The maximum zone-centre phonon frequency without LO shift of crystals that contain bismuth and a search for a set value

The task is to find which of 14 crystals that contain bismuth has a maximum zone-centre phonon frequency without LO shift of 122.18 cm⁻¹, to within 20.00 cm⁻¹. We work through the candidates one by one. The calculations use PET-OMat-S in UPET.

We already know the mean atomic mass for all candidates. The table shows these values.

```
candidate      structure  mean atomic mass (u)
Al3InBi3As            Cm                   112
ZnBi3N             Pm-3m                   141
NiPdBiSb            P3m1                   124
In4BiSbP2           Pmm2                   106
BiSb3Te3Se3           Cm                   119
Sr2RuBiO6          Fm-3m                    58
Li2NbBiO6          Fm-3m                    41
Cd3BiAs2N          P-6m2                   101
LiCdBi            P4/nmm                   109
InNi3AgBi          P-6m2                   101
MgTiBi2S6             R3                    68
AlGaBiP             P3m1                    84
Ba3Mg2Hf3Bi10       Amm2                   171
In2Ag2Bi            P3m1                   131
```

I used a trend from earlier results for crystals that contain bismuth. In these, a higher mean atomic mass mostly comes with a lower maximum zone-centre phonon frequency without LO shift.

The search begins with AlGaBiP. Its maximum zone-centre phonon frequency without LO shift is 344.98 cm⁻¹. That value is too high. We move to a higher mean atomic mass and take BiSb3Te3Se3, whose mean atomic mass is 119 u. The result is 182.81 cm⁻¹. Fitting a straight line to the last two results, we expect the target at a mean atomic mass of about 132 u. The best match left is In2Ag2Bi, with 131 u. This gives 122.10 cm⁻¹. The value is close enough to 122.18 cm⁻¹. This crystal is the answer.